## Finding the biaxial strain in the (001) plane at which Al8SbAs7 (Pm) reaches a target density

At which biaxial strain in the (001) plane does the density of Al8SbAs7 (Pm) come to 3.826 g/cm³, within 0.006 g/cm³? This is determined with PBEsol in GPAW. Runs exist for -1, 0, +1 and +2 % and for no other setting.

Starting at 0 %, the result is 3.781 g/cm³. -1 % is chosen next because the value is too low and stretching a crystal usually lowers its density. It gives 3.825 g/cm³. This is within tolerance of the target, and the search ends.